Here, LDA calculations in SIESTA 5.4.2 locate the pressure that gives CoWP (Pnma) a density of 13.20 g/cm³ to within 0.02 g/cm³. Runs are possible at 0, 3, 6 and 12 GPa only.

Starting at 0 GPa, the calculation gives 12.97 g/cm³.
So far the result is too low, and pressure raises the density. The next run therefore uses 6 GPa and yields 13.21 g/cm³.
With this result inside the tolerance, the search concludes after two runs.